Calculations with r2SCAN in the unnamed plane-wave code were used to locate the isotropic strain at which the minimum direct gap of YN (rock salt) came to 1.05 eV, within 0.01 eV. Only the settings 0, +0.5, +1, +1.5, +2 and +3 % were available for the calculations.

The starting point was 0 %, with a result of 0.98 eV.

Since the opening run at an outermost setting fell short of the target, the search continued on the one remaining side, with +1 %, which yielded 1.05 eV.

With this value within the tolerance, the search ended.